For Sn4Se3S5 (P3m1), the goal is a mean nearest-neighbour distance of 2.594 Å, with a tolerance of 0.002 Å. The setting to vary is the biaxial strain in the (0001) plane, and each run is a MACE-MPA-0+D3(BJ) calculation in MACE 0.3.16. The available runs cover -4.5, -3, -1.5 and 0 % and nothing in between.

The search opens at 0 %, where the result is 2.623 Å. So far the result is too high, and stretching a crystal usually moves its atoms apart. That points the search toward -1.5 %, where the value becomes 2.608 Å. A linear estimate from the last two results points to about -2.9 %. We run the nearest available setting, -3 %, and get 2.593 Å. The value meets the target of 2.594 Å within the tolerance. The search is complete after three runs.